For Ge2CO2 (I-4m2), which biaxial strain in the (001) plane brings the mean nearest-neighbour distance to 1.8333 Å, within 0.0009 Å? Each trial is a PBE+D3(BJ) calculation in ABINIT. The available settings are -3, -2, -1 and 0 %. There are no runs at any other setting.

First run, at 0 %: 1.8454 Å. We know that stretching a crystal usually moves its atoms apart. With the current value too high, that points to -1 %, and the run there gives 1.8394 Å. A straight line through the last two runs reaches the target at about -2.0 %. The nearest available setting is -2 %, which gives 1.8335 Å. That is close enough to 1.8333 Å, within the tolerance, so the search ends after three runs.